The question is which of 12 films that contain oxygen has an electron affinity of 3.55 eV, within 0.10 eV. I calculated candidates one at a time using PBE0@PBE in GPAW 26.7.0. All structures come from an earlier relaxation with r2SCAN. From earlier calculations I have the band gap for every candidate:

| candidate | crystal structure | film | band gap (eV) |
|---|---|---|---|
| ZrSiO4(110) | I4_1/amd | 7.0 Å | 6.955 |
| MgGeO2(001) | Pnma | 5.0 Å | 4.753 |
| SnSiO4(010) | Cmmm | 6.4 Å | 4.219 |
| HfO2(001) | Pbca | 5.1 Å | 5.707 |
| TaNO(001) | C2/m | 12.8 Å | 3.673 |
| ZnSi2SnO6(001) | C2/c | 7.7 Å | 5.020 |
| Al2Si2O7(001) | C2/c | 8.8 Å | 7.187 |
| K2HBrO(100) | P2_1/m | 12.6 Å | 5.670 |
| Hf2N2O(001) | C2/c | 7.2 Å | 4.983 |
| Ta2O5(010) | Cmmm | 13.0 Å | 3.504 |
| SiGeO4(001) | P-42_1m | 16.8 Å | 3.703 |
| ZnO(110) | zinc blende | 6.4 Å | 3.760 |

The choice follows a trend seen earlier among films that contain oxygen, where a larger band gap mostly goes with a smaller electron affinity.

First candidate: K2HBrO(100), with 0.56 eV. Too low. I moved to Ta2O5(010), whose band gap is smaller at 3.504 eV, and got 3.71 eV. Linear estimate: band gap of about 3.614 eV. Nearest candidate left: TaNO(001) (3.673 eV), result 3.54 eV. This crystal fits the target within the tolerance, and I stopped the search after three runs.